The minimum direct gap of 13 crystals that contain zinc is computed candidate by candidate at the r2SCAN+D3(BJ) level in VASP until a value of 3.7 eV within 0.1 eV is obtained. All calculations were carried out on structures previously relaxed with PBEsol. For every candidate, the mean atomic mass is already available and is listed below.

```
candidate,structure,mean atomic mass (u)
Zn8SeS7,P3m1,51.65
MgZnSe2,R3m,61.91
MgZnO2,R-3m,30.42
Zn5TeSe2S2,Imm2,67.66
MgZnCdO3,Cm,41.68
MgZnO2,Cm,30.42
Mg6ZnS7,R-3m,31.12
Zn3CdSe4,P3m1,78.05
MgZnO2,C2,30.42
MgZnSe2,Cm,61.91
ZnCd5O6,P-3m1,60.29
Zn2AsI,R3m,83.15
NaZnHBr2,Pmmm,49.84
```

The choice of candidates is guided by earlier results for crystals that contain zinc, in which those with a higher mean atomic mass mostly show a smaller minimum direct gap.

1. A value of 1.5 eV is obtained for Zn3CdSe4, the first candidate.
2. A lower mean atomic mass is sought next because the value is too low, and MgZnO2 (R-3m), with a mean atomic mass of 30.42 u, gives 3.7 eV.

This crystal is therefore the one sought, and the search was ended after two runs.